For Ca2CdSnCl8 (P4mm), the pressure is varied until the mean nearest-neighbour distance lies within 0.003 Å of 2.646 Å. The mean nearest-neighbour distance at each setting is calculated with SevenNet-0+D3(BJ) in SevenNet. Runs are available only at 0, 1.5, 3 and 4.5 GPa.

The first run, at 0 GPa, gives 2.701 Å. Because pressure usually brings the atoms closer together, a value that is too high calls for a move toward 3 GPa. That run gives 2.664 Å. From the last two runs, a straight line places the target at roughly 4.5 GPa, so the nearest available setting, 4.5 GPa, is run next and gives 2.647 Å. The result matches the target of 2.646 Å within the tolerance, so the search stops after three runs.

For reference, the runs are listed below in the order performed.

| pressure (GPa) | mean nearest-neighbour distance (Å) |
|---|---|
| 0 | 2.701 |
| 3 | 2.664 |
| 4.5 | 2.647 |